# Which of the crystals that contain bismuth reaches a target volume per atom

Calculations with PBE+D3, run in CP2K 2026.2, are made one candidate at a time to find which of 13 crystals that contain bismuth reaches a volume per atom of 26.31 Å³, within 0.40 Å³.

Each candidate is listed here with its mean atomic mass, which needs no new calculation.

| candidate | structure | mean atomic mass (u) |
|---|---|---|
| Bi2S3 | R-3m | 102.83 |
| GaIn5Bi5As | Pmm2 | 146.97 |
| Bi2Sb2TeSe2S3 | Pm | 104.32 |
| PbBi5 | P-62m | 208.68 |
| BiSb3Te6 | Cm | 133.99 |
| Bi6Te4Se3S2 | Cm | 137.69 |
| Bi2Se2S | R-3m | 121.59 |
| Bi2TeI | R-3m | 168.12 |
| Lu2BiP | R-3m | 147.47 |
| SrBiSbO6 | P312 | 57.15 |
| Lu2BiSb | R-3m | 170.17 |
| PbBi | P4/mmm | 208.09 |
| Lu2BiAs | R-3m | 158.46 |

The choice here is guided by earlier results for crystals that contain bismuth: a higher mean atomic mass mostly comes with a larger volume per atom.

We start with Bi6Te4Se3S2, which gives 31.09 Å³. This is too high, so a crystal with a lower mean atomic mass is tried next: Bi2S3, whose mean atomic mass is 102.83 u. It gives 26.06 Å³. The result is close enough to 26.31 Å³, so this crystal is the one the search was looking for.